**Looking through crystals that contain lead for a target elastic constant C12**

I looked for a crystal with an elastic constant C12 of 85.16 GPa, within 2.00 GPa, among 12 crystals that contain lead, working through them one at a time with LDA in SIESTA. From earlier calculations, the mean nearest-neighbour distance of each candidate is already known, as the table below shows.

| candidate | structure | mean nearest-neighbour distance (Å) |
|---|---|---|
| Si7Pb | I-42m | 2.38 |
| Li2CdPb | Heusler | 2.87 |
| GeSnPb2 | P-4m2 | 2.79 |
| CaPb2Bi2 | P-3m1 | 3.22 |
| GaPb2SbO6 | P4/mmm | 2.10 |
| Ge2Pb3C | I-4m2 | 2.55 |
| SnPbO2 | P4mm | 2.24 |
| CdPbSe2 | R-3m | 2.87 |
| Cs2CdPbI6 | Fm-3m | 3.18 |
| Si6SnPb | R3m | 2.43 |
| Li2MgPb | Heusler | 2.89 |
| MgPbSe2 | R-3m | 2.83 |

Among crystals that contain lead, a larger mean nearest-neighbour distance has mostly gone with a lower elastic constant C12 in earlier results, which helped decide which candidate to try.

The search began with Li2MgPb, at 31.84 GPa.

To bring the value up, the next candidate needed a smaller mean nearest-neighbour distance, so I took GaPb2SbO6 (2.10 Å), which gave 101.18 GPa.

A straight line through the last two results puts the target at a mean nearest-neighbour distance of about 2.28 Å. Of the crystals left, SnPbO2 comes nearest, at 2.24 Å, and it gave 84.01 GPa.

That makes this crystal the one being looked for, and the search stops here.